Searching crystals that contain oxygen for a chosen elastic constant C12

Here are 11 crystals that contain oxygen. We want one whose elastic constant C12 comes to 54.0 GPa, within 5.0 GPa. Candidates are calculated one after another with PBEsol in CP2K. Previous work has computed the formation energy for each candidate. The table collects these values.

```
candidate           formation energy (eV/atom)
Sr2TiPbO6 (P4/mmm)                       -2.38
Sr3SnO (Pm-3m)                           -1.54
Sr3ZnO (Pm-3m)                           -1.10
Sr3ZnO4 (Pm-3m)                          -2.26
KNbO3 (R3m)                              -2.59
CdO (zinc blende)                        -1.02
Ca3ZnO (Pm-3m)                           -1.24
LuYO3 (P3m1)                             -3.59
Sc3AlO6 (R3)                             -3.46
TiSiO4 (F-43m)                           -2.89
Ba3ZnO (Pm-3m)                           -1.04
```

The choice of candidates draws on a trend seen in crystals that contain oxygen. There, a higher formation energy mostly goes with a lower elastic constant C12.

We start with Ba3ZnO. The calculation gives 23.3 GPa. This is below the target. A candidate with a lower formation energy should help, and Sr3SnO has one, at -1.54 eV/atom. Its result is 23.9 GPa. That is too low, so the next candidate should have a lower formation energy. The choice is Sr3ZnO4, whose formation energy is -2.26 eV/atom. It gives 52.4 GPa. It lies within the tolerance, so this is the crystal that was sought. The search took three runs.